The target is an elastic constant C12 of 157 GPa, within 3 GPa, and the candidates are 9 crystals with the bcc structure. Calculations with EAM in LAMMPS 22 Jul 2025 are run for one of them at a time. Earlier calculations give the mean nearest-neighbour distance of each candidate, as listed below.

| candidate | mean nearest-neighbour distance (Å) |
|---|---|
| W | 2.7409 |
| Ag | 2.8420 |
| Mo | 2.7281 |
| Cu | 2.4856 |
| Au | 2.8195 |
| Ti | 2.8509 |
| Pd | 2.7011 |
| Ta | 2.8601 |
| Mg | 3.1131 |

Among crystals with the bcc structure, a larger mean nearest-neighbour distance has mostly gone with a lower elastic constant C12 in earlier results. We use this to decide which candidate to try.

First we calculate W and obtain 205 GPa.

We are above the target, so we move to a larger mean nearest-neighbour distance and take Ti (2.8509 Å). The result is 109 GPa.

A straight line through the last two results puts the target at a mean nearest-neighbour distance of about 2.7959 Å. Of the remaining candidates, Au comes nearest (2.8195 Å), and it gives 157 GPa.

This crystal satisfies the requirement, and we can stop after three runs.